## SrO (rock salt): mean nearest-neighbour distance controlled by share of Sr replaced by Mg

We look for the share of Sr replaced by Mg that brings the mean nearest-neighbour distance of SrO (rock salt) to 2.51 Å, within 0.02 Å, using rigid-ion Morse calculations in LAMMPS. The accessible settings are limited to 0, 25, 50, 75 and 100 %.

The first run, at 75 %, gives 2.29 Å. The value is below the target, but one run cannot show the direction. At 50 % the result is 2.41 Å. By a straight line through the last two points, the target lies at about 29 %. 25 % is nearest and gives 2.50 Å. This lies within the tolerance of the target, so no further run is needed. Total: three runs.

In order, the runs were as follows.

| share replaced (%) | mean nearest-neighbour distance (Å) |
|---|---|
| 75 | 2.29 |
| 50 | 2.41 |
| 25 | 2.50 |